At which biaxial strain in the (001) plane does the minimum direct gap of CsSnBrCl2 (P4/mmm) come to 0.64 eV, within 0.03 eV? The following runs with PBEsol+D3(BJ) in GPAW settle this. We did not relax the structures with the same method: that step was done with r2SCAN. In this workflow the setting can take the values 0, +1, +2 and +3 % and nothing in between.

The search begins with a run at 0 %, which gives 0.42 eV. With the first result too low and the first setting already at the edge of the range, there is only one direction left to search. Running +1 % next gives 0.56 eV.

Drawing a straight line through the last two results, we expect the target near +1.6 %. We run the closest available setting, +2 %, and get 0.70 eV. The workflow stops here and reports that no setting reaches the target. The target of 0.64 eV lies between the results of the adjacent settings +1 % and +2 %, and neither is within the tolerance. Of the two, +2 % is closer, giving 0.70 eV. A linear estimate between them suggests about +1.6 %.